Exercise: at which pressure does the change in volume per atom of ZnCu2GeTe4 (I-4) reach −6.678 %, within 0.300 %? We answer this with calculations using PBEsol in GPAW 26.7.0. Calculations are available only at 1.5, 3, 4.5 and 6 GPa.

First, a run at 1.5 GPa. This gives −2.474 %. The first run used a setting at one end of the range, and its value is too high. Only settings on one side remain. The next run uses 4.5 GPa. It gives −6.533 %. The target of −6.678 % is reached within the tolerance. The search ends after two runs.